Calculations with LDA in CP2K were used to determine the strain along [110] under uniaxial stress at which the volume per atom of GaAs (zinc blende) reaches 22.04 Å³, within 0.03 Å³. No settings other than -2.4, -1.2, 0, +1.2 and +2.4 % were considered in the calculations.

The value obtained in the first run, at 0 %, is 22.21 Å³. The next run used -2.4 %, which gave 21.91 Å³. This setting was chosen on the side indicated by physics, since stretching a crystal usually gives it more volume and the preceding value was too high. By a linear estimate from the last two runs, the target lies at about -1.4 %. The run is made at the nearest available setting, -1.2 %, and gives 22.06 Å³. This value lies within the tolerance, so the search was concluded after three runs.

The following table lists every run described above, in the order of execution.

```
strain (%),volume per atom (Å³)
0,22.21
-2.4,21.91
-1.2,22.06
```